At which biaxial strain in the (0001) plane does the strain normal to the plane of GaSe (R3m) reach 1.1 %, within 0.1 %? PBE+D3(BJ) calculations in VASP 6.6.1 answer this. Only -2, -1, +1 and +2 % are available as settings for the runs.

We begin with +2 %. The result is −1.3 %. The current result is too low. We use the fact that a crystal that is stretched in a plane usually gets thinner across it and choose −1 % as the next setting. This run gives 0.6 %. The linear estimate from the last two runs points to about −1.8 %. We run at −2 %, the closest available setting, and obtain 1.2 %. We accept this result, since it falls within the tolerance around the target 1.1 %. The search ends after three runs.